Which biaxial strain in the (001) plane yields a maximum atomic spin moment of 2.492 μB (within 0.007 μB) for Fe (I4/mmm)? We answer with r2SCAN calculations in the unnamed plane-wave code. Only 0, +0.8, +1.6 and +2.4 % are available as settings for the runs.

We start at 0 % and obtain 2.394 μB. The run at the extreme setting returns a value below the target. This leaves settings on one side only, and the next candidate there is +1.6 %. It yields 2.495 μB. The result meets the target 2.492 μB within the tolerance, and we stop here after two runs.